# Searching among crystals of space group Pm that contain nitrogen for a wanted band gap

There are 10 crystals of space group Pm that contain nitrogen to choose from. The target is a band gap of 0.962 eV, with a tolerance of 0.050 eV. The candidates are calculated one after another with PBE in Quantum ESPRESSO.

We begin with known values. The following table gives the mean nearest-neighbour distance of each candidate from earlier calculations.

\begin{tabular}{lr}
\hline
candidate & mean nearest-neighbour distance (Å) \\
\hline
Al2Ga3In3N8 & 1.971 \\
In4SbAs2N & 2.461 \\
Al4SbAs2N & 2.225 \\
YGa3N4 & 1.987 \\
GaIn3As2N2 & 2.249 \\
AlGa3In2N6 & 1.978 \\
Ga4SbAs2N & 2.264 \\
AlGa2InAs2N2 & 2.113 \\
YAl2InN4 & 1.974 \\
Al2BAsN4 & 1.767 \\
\hline
\end{tabular}

The choice of candidate follows earlier results. For crystals of space group Pm that contain nitrogen, the band gap mostly falls as the mean nearest-neighbour distance rises.

First, Al2BAsN4 is calculated. The result is 1.293 eV. Since the value is too high, the search moves to a larger mean nearest-neighbour distance. The next candidate is Al2Ga3In3N8, with 1.971 Å. It gives 0.947 eV. This crystal meets the target. No further candidates need to be checked.